Task: set the pressure so that the lattice parameter c of ScCu2 (I4/mmm) is 8.192 Å, within 0.008 Å. Method: PBEsol. Program: Quantum ESPRESSO. Calculations can be done at 0, 2.5, 5 and 10 GPa and at no other setting.

Start at 0 GPa. The run gives 8.234 Å. Result so far: too high. From physics, pressure usually shortens the lattice parameters. The search therefore continues with 5 GPa, which gives 8.142 Å. A straight line through the last two runs reaches the target at about 2.3 GPa. The nearest available setting is 2.5 GPa. It gives 8.189 Å. This is within the tolerance. The search ends.